### Searching crystals that contain titanium for a wanted density

This entry searches 12 crystals that contain titanium for one with a density of 14.5 g/cm³, allowing 0.4 g/cm³. I calculate candidates in turn with r2SCAN, using GPAW 26.7.0.

The following table gives the known mean atomic mass for every candidate.

| candidate | structure | mean atomic mass (u) |
|---|---|---|
| TiTaNbN3 | Imm2 | 60.6 |
| MgTiO3 | cubic perovskite | 24.0 |
| Ti2AlW2C3 | P3m1 | 65.8 |
| HfTiSn2S8 | C2/m | 60.0 |
| Ti3Pt3Si2Ge | P-62m | 95.3 |
| Ti2PdPtSi2 | Pmn2_1 | 75.6 |
| TiZnIr2 | Heusler | 124.4 |
| Ti2WGe6 | C222 | 79.5 |
| Ba2TiRuO6 | Fm-3m | 52.0 |
| TiPt6Si2 | P-6 | 141.6 |
| Ti2TaNbRu4 | P4/mmm | 96.7 |
| HfTiPt2S8 | C2/m | 72.7 |

Earlier results for crystals that contain titanium show that those with a higher mean atomic mass mostly have a higher density. This guides the choice of the next candidate. The first candidate is TiTaNbN3, and its density comes out as 9.8 g/cm³. The result is below the target. I turn to a crystal with a higher mean atomic mass, Ti3Pt3Si2Ge (95.3 u), which gives 10.4 g/cm³. Too low, so I pick TiZnIr2, whose mean atomic mass is higher at 124.4 u. Its result is 14.7 g/cm³. So this is the crystal that fits the target of 14.5 g/cm³. The search ends after three runs.